The aim is to find the biaxial strain in the (111) plane at which SiC (zinc blende) has a mean nearest-neighbour distance of 1.8861 Å, within 0.0004 Å. The runs use WC in ABINIT 10.8.3. Runs can be made at -0.5, 0, +0.5 and +1 % only.

At 0 %, the first result is 1.8852 Å. So far the value was too low. The search moved to +1 % because stretching a crystal usually moves its atoms apart. This run gave 1.8870 Å.

By a linear estimate, the target lies at about +0.50 %. The run is made at +0.5 %, the nearest possible setting. It yields 1.8861 Å. The result lies within the tolerance. No further runs were needed.